## Finding the pressure that gives Sn2SeS3 (P3m1) a target mean nearest-neighbour distance

At which pressure does the mean nearest-neighbour distance of Sn2SeS3 (P3m1) come to 2.588 Å, within 0.001 Å? We answer this with calculations using MACE-MPA-0+D3(BJ) in MACE 0.3.16. We restrict the calculations to the settings 0, 1, 2 and 4 GPa, since the setup admits no others.

Starting at 1 GPa, we find 2.594 Å. So far the value is too high. We know that pressure usually brings the atoms closer together. The next run therefore uses 4 GPa and returns 2.577 Å. The last two runs define a line that meets the target at roughly 2.1 GPa. We take the nearest setting, 2 GPa, and get 2.588 Å. With this result inside the tolerance around the target of 2.588 Å, the search concludes after three runs.